# Setting the minimum direct gap of Al2GaSb2As (Imm2) by pressure

At which pressure does the minimum direct gap of Al2GaSb2As (Imm2) reach 0.647 eV, within 0.020 eV? Calculations with WC in GPAW answer this question. With PBEsol, the crystal structures had been relaxed prior to the calculations reported here. Only the following settings are available for the runs: 0, 1.5, 3, 4.5 and 6 GPa.

A first run at 0 GPa results in 0.508 eV. Because the opening run already used the outermost setting and came out too low, the search could move in one direction only. The next run used 3 GPa, with the result 0.679 eV. With the target bracketed by 0 GPa and 3 GPa, the run at 1.5 GPa follows, giving 0.603 eV. Although 0.647 eV lies between the results for 1.5 GPa and 3 GPa, two neighbouring settings, neither is within the tolerance, and the search stops without a match. The nearer is 3 GPa, giving 0.679 eV. Linear interpolation between them reaches the target at about 2.4 GPa.